# Selecting from crystals that contain aluminium by formation energy

Target: a formation energy of -0.614 eV/atom, within 0.050 eV/atom, among 11 crystals that contain aluminium. Candidates are run one by one with r2SCAN in the unnamed code.

Known volume per atom of the candidates, from earlier calculations, is listed below.

```
candidate    structure  volume per atom (Å³)
AlGaBiP           P3m1                25.655
Hf4AlN3       P6_3/mmc                13.610
Al2GaBiAs2        P3m1                25.753
ZnAl4As4Se         R3m                22.863
Al2GaInN4        P-42m                11.823
Al2GaInSbN3         P1                15.611
Al6RhIr          P-6m2                14.250
ScAl2GaN4       P4/mmm                 9.444
AlAuTe2           R-3m                24.213
AlGaP2O8            C2                14.265
TiAlMo2C2     P6_3/mmc                12.075
```

The choice is guided by earlier results for crystals that contain aluminium: where the volume per atom is larger, the formation energy is mostly higher as well. Hf4AlN3 is run first and yields -1.542 eV/atom. The result falls short, so the search moves to a larger volume per atom: ZnAl4As4Se (22.863 Å³) yields -0.672 eV/atom. On a straight line through the last two points, the target lies near a volume per atom of 23.480 Å³. AlAuTe2 (24.213 Å³) is nearest and yields -0.174 eV/atom. No match found. The expected volume per atom runs from 22.863 Å³ to 24.213 Å³, based on the results so far and the search rule. No untried candidate lies in this interval. The nearest result was that of ZnAl4As4Se, at -0.672 eV/atom.